Here 12 crystals of space group R-3m are checked one at a time for an elastic constant C33 of 428 GPa, to within 20 GPa, using SevenNet-l3i5+D3(BJ) in SevenNet 0.13.0. For reference, the table below gives the formation energy of the candidates, taken from earlier calculations.

| candidate | formation energy (eV/atom) |
|---|---|
| Sb2Te3 | -0.143 |
| Sc4GaN5 | -1.731 |
| Sc4AlN5 | -1.929 |
| Li3AgH4 | -0.237 |
| Sb2S3 | -0.357 |
| ZrSi5N8 | -1.035 |
| CsNaI2O8 | -0.791 |
| Si5PbN8 | -0.516 |
| Sb2Se3 | -0.286 |
| Ba2SrNb2O8 | -2.862 |
| Bi2Se3 | -0.407 |
| Li3AgCl4 | -1.589 |

For crystals of space group R-3m, the formation energy and the elastic constant C33 have mostly moved in opposite directions in earlier results. So we pick candidates with that in mind.

For Sc4GaN5, the first candidate, the calculation gives 404 GPa.

The value falls short, so we pick Sc4AlN5, with a lower formation energy of -1.929 eV/atom. Its result is 432 GPa.

This is the crystal we were looking for, so the search stops here.